**Matching a wanted surface energy within films that contain tin**

SevenNet-0 calculations in SevenNet, one candidate at a time, seek a surface energy of 0.8 J/m² (within 0.1 J/m²) among 13 films that contain tin.

The table lists the mean nearest-neighbour distance of each candidate, as obtained in earlier calculations.

```
candidate,crystal structure,film,mean nearest-neighbour distance (Å)
Ni3CuSn2(11-20),P-6m2,8.6 Å,2.5247
SnF2(001),P4_12_12,8.5 Å,2.1074
Si3GeSnC3(11-20),R3m,5.0 Å,1.9254
Hf3SnO8(001),Immm,3.4 Å,2.0506
NiSnSb2(11-20),R3m,6.3 Å,2.6246
LaSn2(100),Cmmm,9.1 Å,3.1321
SnP(001),rock salt,5.6 Å,2.5945
Mg2SiSnN4(100),I-4,4.7 Å,1.8962
SnO2(100),P4_2/nmc,14.4 Å,2.0782
LiMgSn(110),half-Heusler,4.5 Å,2.8380
CuAuSn2(10-10),P-3m1,11.2 Å,2.6890
CuAu3Sn4(100),C2/m,10.8 Å,2.6893
Ni3Sn4(001),C2/m,15.0 Å,2.5741
```

In earlier results for films that contain tin, the surface energy is mostly lower where the mean nearest-neighbour distance is larger. Candidates are chosen accordingly.

First candidate: LiMgSn(110), giving 0.4 J/m². This is too low, so a crystal with a smaller mean nearest-neighbour distance comes next: Ni3CuSn2(11-20), with 2.5247 Å. It gives 0.5 J/m². Too low. Next is SnF2(001), whose mean nearest-neighbour distance is smaller at 2.1074 Å, giving 0.0 J/m². The result for SnF2(001) goes the wrong way, showing that mean nearest-neighbour distance is not all that counts. The search continues. To bring the value up, Mg2SiSnN4(100) with a smaller mean nearest-neighbour distance (1.8962 Å) is calculated next: 1.5 J/m². The last two results, joined by a straight line, reach the target at a mean nearest-neighbour distance of about 1.9948 Å. Of the remaining crystals, Hf3SnO8(001) with 2.0506 Å is closest. It gives 1.8 J/m². Contrary to the rule of thumb, the value for Hf3SnO8(001) departs from the target. Other factors than mean nearest-neighbour distance matter, and the search goes on. To bring the value down, SnO2(100) with a larger mean nearest-neighbour distance (2.0782 Å) is calculated next: 0.8 J/m². This crystal meets the target 0.8 J/m² within the tolerance and ends the search after six runs.